This entry seeks, among 15 point defects in crystals that contain selenium, one with a change in volume per atom of 8.510 %, within 0.400 %. The change in volume per atom is calculated for one candidate at a time with PET-OMat-S in UPET 0.3.1. Below, the distance to the site's neighbours of each candidate is given as found in earlier calculations.

| candidate | crystal structure | defect | mean distance to neighbours (Å) |
|---|---|---|---|
| Zn4TeSe3 | P3m1 | 8.33% Cl | 2.722 |
| Zn3CdHg2Se6 | Cm | 16.7% Al | 2.476 |
| ZrCdSeC | P3m1 | Hf-doped, cell of 36 atoms | 1.990 |
| Ag3SeNO3 | R3c | Sn-doped, cell of 32 atoms | 2.012 |
| CdSe | wurtzite | 6.25% Zn | 2.517 |
| NaCrSe2 | R-3m | Te-doped, cell of 28 atoms | 2.713 |
| AlCuSeS | Cm | Sb-doped, −2.25% biaxial strain in the (11-20) plane, cell of 36 atoms | 2.583 |
| Cd3SeS2 | P3m1 | 16.7% As | 2.593 |
| Mg4Te3Se | P-4m2 | Cl-doped, cell of 32 atoms | 2.794 |
| Cu2ZnSnSe4 | I-4 | W-doped, cell of 40 atoms | 2.425 |
| Cd2SeS | P-4m2 | 25% Mn | 2.481 |
| Zn5TeSe4 | I-4m2 | 20% Sb | 3.010 |
| Zn3Cd2SeS4 | R3m | 25% As | 2.611 |
| Cd4Hg2Se3S3 | P3m1 | 25% Ga | 2.504 |
| VCu3Se4 | P-43m | Pb-doped, cell of 32 atoms | 2.840 |

For point defects in crystals that contain selenium, earlier results show that the change in volume per atom is mostly larger where the distance to the site's neighbours is larger. This rule guides which candidate comes next.

A first calculation, for Pb-doped VCu3Se4, yields 7.387 %.

Since the result falls short of the target, Zn5TeSe4 with 20% Sb follows, its distance to the site's neighbours being larger at 3.010 Å. The result is 8.246 %.

This crystal matches the target of 8.510 % and is the one that was looked for. The search ends after two runs.